This section finds the pressure at which the bulk modulus of BN (wurtzite) comes to 414.01 GPa, within 3.00 GPa, using calculations with PBEsol in VASP. Calculations are available only at 0, 4, 8 and 16 GPa.

The first run, at 0 GPa, gives 386.91 GPa. The search began at the end of the range of settings, where the result came out too low. This leaves settings on one side only. With 8 GPa the calculation gives 415.91 GPa. That is close enough to the target of 414.01 GPa, and the search stops here.